Runs with r2SCAN in the unnamed plane-wave code determine at which biaxial strain in the plane normal to [001] the band gap of YN (rock salt) comes to 0.51 eV, within 0.01 eV. Calculations are available only at 0, +0.5, +1, +1.5, +2, +2.5 and +3 %.

A first run at 0 % gives 0.58 eV. With the value of the first run too high at the extreme setting, the search can proceed in one direction only. It continues with +1 %, giving 0.53 eV. A straight line through the last two runs reaches the target at about +1.40 %. The nearest available setting, +1.5 %, gives 0.51 eV. With the target of 0.51 eV met within tolerance, no further run is needed. The search took three runs.

Summary of all runs in order of execution:

| strain (%) | band gap (eV) |
|---|---|
| 0 | 0.58 |
| 1 | 0.53 |
| 1.5 | 0.51 |